Task: find the strain along [1-100] under uniaxial stress at which the volume per atom of SrGa2 (P6/mmm) reaches 24.857 Å³ within 0.040 Å³, using r2SCAN calculations in VASP 6.6.1. Runs are possible only at -4.5, -3, -1.5 and 0 %.

The first run, at 0 %, gives 25.658 Å³.

The current value is too high. As stretching a crystal usually gives it more volume, −1.5 % is the setting to try next. It gives 25.386 Å³.

The last two runs, joined by a straight line, point to about −4.4 %. At −4.5 %, the closest available, the result is 24.880 Å³.

−4.5 % meets the target with 24.880 Å³. Total: three runs.